Matching a desired volume per atom within a set of crystals of space group P6_3/mmc

Here we search 13 crystals of space group P6_3/mmc for one with a volume per atom of 15.71 Å³, accepting a deviation of 0.50 Å³. The calculations, made one candidate at a time, use PBE+U in VASP.

The table below gives the mean atomic mass of each candidate, which is known in advance.

```
candidate   mean atomic mass (u)
Cs2RbNi3F9                  46.6
Gd2Ga3Ir                   119.3
Gd9W4Sb                    162.3
K3MnCo2F9                   30.7
Rb3MgNi2F9                  37.9
Cs3MgCo2F9                  47.5
Gd3Ag2As3                  114.0
EuVSi3                      57.4
Gd10CoSn3                  142.0
Cs2RbCo2F9                  45.7
Cs3Mn2ZnF9                  49.7
RbK2Fe3F9                   33.5
Mn4AlGaO7                   33.0
```

Among crystals of space group P6_3/mmc, a higher mean atomic mass has mostly gone together with a larger volume per atom in earlier results. This helps us decide which candidate to try next. To begin with, we calculate Mn4AlGaO7 and find a volume per atom of 12.43 Å³. Since the value is too low, the next candidate should have a higher mean atomic mass. We take EuVSi3 (57.4 u) and find 17.83 Å³. The last two results define a straight line, which reaches the target at a mean atomic mass of approximately 47.8 u. The remaining candidate nearest to this is Cs3MgCo2F9, with 47.5 u, and it gives 16.22 Å³. A straight line through the last two results places the target at a mean atomic mass of about 44.4 u. Of the remaining candidates, Cs2RbCo2F9 comes nearest, with 45.7 u, and it gives 18.49 Å³. Against our expectation, Cs2RbCo2F9 takes us further from the target. Evidently the mean atomic mass does not determine the result on its own. We are above the target, so we look for a lower mean atomic mass. The choice falls on RbK2Fe3F9, with 33.5 u, which gives 15.43 Å³. With this result we have found the crystal we were looking for, and no further candidates need to be examined.